Which of 13 crystals of space group R-3m has an elastic constant C12 of 25.9 GPa, within 5.0 GPa? The elastic constant C12 is calculated with PBEsol in GPAW 26.7.0, one candidate at a time.

The table below lists the volume per atom for each candidate, taken from earlier calculations.

| candidate | volume per atom (Å³) |
|---|---|
| ZrHfO4 | 10.7 |
| MgPbN2 | 12.3 |
| RbBiTe2 | 37.7 |
| ZrTiN2 | 10.5 |
| NaAgF2 | 13.3 |
| Ni3Pb2O2 | 15.6 |
| MgSnN2 | 11.2 |
| ZrTiO4 | 9.9 |
| YAlN2 | 11.3 |
| BaPbS2 | 28.8 |
| ZrAlC2 | 11.3 |
| NaYS2 | 22.1 |
| MgGeN2 | 9.5 |

Since earlier results for crystals of space group R-3m show the elastic constant C12 mostly falling as the volume per atom rises, we choose candidates with this in mind.

For the first candidate, ZrTiO4, we obtain an elastic constant C12 of 166.6 GPa.

Too high. We therefore choose RbBiTe2, whose volume per atom is larger (37.7 Å³), and find 13.8 GPa.

This is too low, so we turn to a crystal with a smaller volume per atom: NaYS2, with 22.1 Å³. It gives 29.3 GPa.

We have found the crystal we were looking for, which ends the search.